## Finding the share of P replaced by As that gives LiZnP (half-Heusler) a target Debye temperature

The target is a Debye temperature of 427.77 K (within 6.00 K) for LiZnP (half-Heusler). Calculations with PBEsol in VASP locate the required share of P replaced by As. Runs are available at 0, 25, 50, 75 and 100 % and at no intermediate values.

Initially, at 50 %, the value is 439.44 K. This is too high, and one run does not indicate the direction, so a second run at 0 % follows. It gives 507.41 K. Since the previous step moved away from the target, the search turns to 100 %, yielding 386.98 K. Next comes 75 %, the setting closest to the linear estimate of about 66 %. It gives 411.90 K. Since neither 50 % nor 75 % gives a result within the tolerance, no setting is found, even though these neighbours bracket the target of 427.77 K. The closest is 50 %, at 439.44 K. By linear interpolation, the target corresponds to about 61 %.